### Finding the strain along [1-100] under uniaxial stress that gives Ga2SeS (P-6m2) the minimum direct gap we want

Our task is to find the strain along [1-100] under uniaxial stress at which Ga2SeS (P-6m2) has a minimum direct gap of 1.12 eV, within 0.02 eV. We shall do this by running PBE+D3(BJ) calculations in VASP. Only the following settings are available for the runs: -2, -1, 0, +1 and +2 %.

A first run at 0 % returns 1.03 eV. We are below the target, and we cannot tell from one result which way to go. A run at +2 % gives 0.85 eV. Using a linear estimate based on the last two runs, the target should lie at about -1.0 %. We try -1 %, the nearest available setting, which gives 1.12 eV. The result is close enough to the target value of 1.12 eV, so no further runs are needed.